## Which of the crystals that contain nickel has the elastic constant C12 I want?

Which of 12 crystals that contain nickel has an elastic constant C12 of 210 GPa, within 5 GPa? I calculated the elastic constant C12 with r2SCAN in GPAW 26.7.0, one candidate at a time.

The table below lists the formation energy for every candidate, taken from earlier calculations.

| candidate | formation energy (eV/atom) |
|---|---|
| NiH (rock salt) | -0.0015 |
| Li2InNi (F-43m) | -0.2025 |
| LiNi2Sn (Heusler) | -0.2137 |
| HfNiSi (half-Heusler) | -0.8530 |
| Ni3Ru (Cu3Au type) | 0.2033 |
| ScNiSb (half-Heusler) | -1.0030 |
| NiSi2 (fluorite) | -0.3395 |
| AlNi (R-3m) | -0.4043 |
| AlNi (CsCl type) | -0.6735 |
| HfNiGe (half-Heusler) | -0.8102 |
| TiNi3 (Cu3Au type) | -0.4507 |
| TiNiGe (half-Heusler) | -0.7563 |

In earlier results for crystals that contain nickel, a higher formation energy is mostly paired with a higher elastic constant C12. I used that pattern to decide which candidate to try.

1. First up is AlNi (CsCl type), with an elastic constant C12 of 153 GPa.
2. Falling short of the target, I turned to a crystal with a higher formation energy, LiNi2Sn at -0.2137 eV/atom. It gives 122 GPa.
3. With LiNi2Sn, the value went the wrong way despite the rule of thumb. Clearly the formation energy is not the whole story, and the search continues. Falling short of the target, I turned to a crystal with a higher formation energy, Ni3Ru at 0.2033 eV/atom. It gives 213 GPa.

With this, the search is over: this crystal is the one I was after.